**Screening crystals that contain indium for a given formation energy**

One candidate at a time, PBEsol calculations in VASP 6.6.1 give the formation energy of 11 crystals that contain indium, until one reaches -1.0997 eV/atom within 0.0700 eV/atom.

The candidates and their mean nearest-neighbour distances, as found in earlier calculations, are these:

\begin{tabular}{lrr}
\hline
candidate & structure & mean nearest-neighbour distance (Å) \\
\hline
Sc9Al2InN12 & C2/m & 2.17 \\
LiInO & C2/m & 1.98 \\
TbInAs & P-6m2 & 2.90 \\
InAu3 & I4/mmm & 2.91 \\
AlIn & WC type & 3.10 \\
Sc2InN3 & Amm2 & 2.14 \\
TmInFe2 & Heusler & 2.77 \\
Ga3InO6 & R32 & 1.98 \\
LaIn3Si2 & P6/mmm & 2.96 \\
Al5InN6 & P2/m & 2.04 \\
Ga3In4AsP6 & R3m & 2.45 \\
\hline
\end{tabular}

Previous work on crystals that contain indium shows that their mean nearest-neighbour distances and formation energies mostly increase together, which guides the selection. The first candidate is Ga3In4AsP6, with a formation energy of -0.2406 eV/atom. This is too high, so a crystal with a smaller mean nearest-neighbour distance is next: LiInO, with 1.98 Å. It gives -1.1099 eV/atom. After two runs, LiInO gives -1.1099 eV/atom and meets the target.